For Ba2Si (antifluorite), the mean nearest-neighbour distance should reach 3.405 Å, give or take 0.002 Å. The setting varied is the biaxial strain in the (001) plane, and each run uses CHGNet 0.3.0+D3(BJ) in the chgnet package. Runs are available only at the following settings: -1.5, -0.75, 0, +0.75 and +1.5 %.

The first calculation is done at 0 % and comes out at 3.396 Å. Going to +1.5 % is the natural next step, because the value is too low and stretching a crystal usually moves its atoms apart. The run at +1.5 % gives 3.411 Å. A linear estimate based on the last two runs suggests +0.90 %. Since +0.75 % is the nearest setting available, that is where the next run goes. It gives 3.402 Å. No setting meets the tolerance. The target of 3.405 Å lies between the results for +0.75 % and +1.5 %, but neither is close enough. The closest is +0.75 %, with 3.402 Å. A straight line between the two results reaches 3.405 Å at about +1.00 %.